### Target mean nearest-neighbour distance of Si8Ge7C (Amm2) and the strain along [100] under uniaxial stress that yields it

For Si8Ge7C (Amm2), we vary the strain along [100] under uniaxial stress until the mean nearest-neighbour distance matches 2.2669 Å within 0.0007 Å. All runs use r2SCAN in VASP. The available settings are limited to -2, -1, 0, +1 and +2 %.

Our starting point is +1 %, with a result of 2.2738 Å. The current value is too high. Since stretching a crystal usually moves its atoms apart, the next run uses 0 % and gives 2.2705 Å.

The last two runs define a straight line that meets the target at about -1.1 %. We therefore calculate at -1 %, the nearest option, which gives 2.2668 Å. This lies within the tolerance of the target, and the search ends here.